The goal is to find, among 13 crystals of space group P3m1 that contain selenium, one with a refractive index of 2.543 to within 0.010. We compute the refractive index candidate by candidate, using PBEsol in Quantum ESPRESSO 7.5.

We can write down the band gap for each candidate, since earlier calculations already give it:

```
candidate   band gap (eV)
CaZn2SeS2            1.57
YAgSe2               1.51
CaZnSe2              1.28
Be5CdSe6             1.42
Zn2BeSeS2            1.94
Zn3Se2S              1.33
Mg3Se2S              2.56
MgZn5Se6             1.32
MgZn2Se3             1.43
MgBeSe2              2.56
La2HSeSF             1.71
Mg2Zn2Se3S           1.78
ZnBeTeSe             1.31
```

We can lean on earlier results here. For crystals of space group P3m1 that contain selenium, a larger band gap mostly comes with a lower refractive index.

Starting with MgZn5Se6, we get a refractive index of 2.645.

The result exceeds the target, and the search turns to a larger band gap. The choice is CaZn2SeS2, at 1.57 eV, which yields 2.396.

Drawing a straight line through these two points, the target falls near a band gap of 1.42 eV. Closest among the remaining crystals is Be5CdSe6 (1.42 eV), which gives 2.549.

That matches 2.543, so the search ends here after three runs.